# Determination of the pressure at which CaCdHg6S8 (P-42m) attains a prescribed mean nearest-neighbour distance

It is asked at which pressure the mean nearest-neighbour distance of CaCdHg6S8 (P-42m) reaches 2.5409 Å, within 0.0050 Å. The question is answered by calculations with PBE in VASP. The settings open to calculation are restricted to 0, 2, 4 and 8 GPa.

A first calculation is made at 0 GPa, giving 2.5980 Å. Because the current result is too high and pressure usually brings the atoms closer together, the search proceeds to 4 GPa. The value found there is 2.5388 Å. The deviation from the target of 2.5409 Å is within the tolerance, so the search stops here, after two runs in all. Interpolation between the runs places the exact value of 2.5409 Å at about 3.86 GPa.